# Search over thickness of a film with (0001) faces for a target electron affinity in SiO2 (P3_221)

Using PBE+D3(BJ) in CP2K 2026.2, the thickness of a film with (0001) faces is varied until the electron affinity of SiO2 (P3_221) lies within 0.010 eV of 4.458 eV. Structures used here come from an earlier relaxation with PBE. The available settings were limited to 5.5, 7.4, 9.2 and 11 Å.

The search begins at 9.2 Å, with a result of 4.287 eV. Since the value is below the target and a single run gives no direction, a second run follows at 5.5 Å, giving 4.487 eV. The runs at 5.5 Å and 9.2 Å lie on either side of the target, so 7.4 Å is chosen next. The result is 4.460 eV. This is within the tolerance, and the search ends after three runs.

Below, the runs are collected in the order in which they were performed.

| thickness (Å) | electron affinity (eV) |
|---|---|
| 9.2 | 4.287 |
| 5.5 | 4.487 |
| 7.4 | 4.460 |